The question is which of 10 crystals of space group I4/mmm has a band gap of 1.49 eV, within 0.06 eV. The band gap is calculated with RPBE in Quantum ESPRESSO 7.5, one candidate at a time. Before these calculations, the structures had been relaxed with a different method, PBE.

Here are the candidates with their mean atomic mass, which is known beforehand.

| candidate | mean atomic mass (u) |
|---|---|
| Zr2N2O | 45 |
| KAgO | 54 |
| CsAgO | 86 |
| Hf2TiN3 | 74 |
| NaAgO | 49 |
| Hf2RuN3 | 83 |
| SnPb4Se5 | 134 |
| Pt2Si | 139 |
| RbAgO | 70 |
| Ba2Bi | 161 |

Looking at earlier results for crystals of space group I4/mmm, the ones with a higher mean atomic mass mostly show a smaller band gap, so the mean atomic mass serves as a guide in the choice. For Zr2N2O, the first one tried, the band gap is 1.64 eV. To bring the value down, the next candidate needs a higher mean atomic mass. That is KAgO, with 54 u, which gives 1.59 eV. Too high. A higher mean atomic mass should help, so RbAgO is next, with a mean atomic mass of 70 u, and it gives 1.53 eV. So this crystal is the one, found after three runs.